## Ionisation energy across films that contain indium: progress toward a match

The question for this part of the work was which of 9 films that contain indium reaches an ionisation energy of 5.112 eV, within 0.080 eV. We answered it with AM05 calculations in SIESTA 5.4.2, one candidate after another. Before these calculations, the crystal structures had been relaxed with PBE. The band gap of each candidate is known from earlier calculations and is listed in the table below.

\begin{tabular}{lrrr}
\hline
candidate & crystal structure & film & band gap (eV) \\
\hline
GaInAsP(010) & Pmc2\_1 & 7.2 Å & 1.167 \\
Al2In3P5(11-20) & R3m & 4.1 Å & 2.076 \\
Al2InSb3(11-20) & P3m1 & 9.0 Å & 0.887 \\
La2YSc2InN6(010) & – & 7 Å, La at the surface & 0.321 \\
In5AsP4(11-20) & R3m & 6.4 Å & 0.700 \\
GaInSb2(11-20) & R3m & 9.1 Å & 0.724 \\
Y3Sc2InN6(010) & – & 7 Å, Y at the surface & 0.673 \\
AlGa2InAs4(11-20) & R3m & 10.3 Å & 0.910 \\
Sc2AlIn2N5(010) & Imm2 & 6.9 Å & 0.901 \\
\hline
\end{tabular}

Among films that contain indium, a larger band gap has generally gone together with a higher ionisation energy in earlier results, so the search was steered accordingly.

Our starting point was La2YSc2InN6(010), for which the calculation gave 1.551 eV.

The result was too low. We therefore chose a candidate with a larger band gap, Al2In3P5(11-20) with 2.076 eV, and obtained 5.571 eV.

That was higher than wanted, so the search continued with GaInAsP(010), which has a smaller band gap at 1.167 eV. Its result was 4.819 eV.

Taken together, the results so far and the rule that guided the search place the wanted crystal at a band gap between 1.167 eV and 2.076 eV, yet none of the untried candidates falls in that range, so the search ends here without a match. The closest result was that of GaInAsP(010), at 4.819 eV.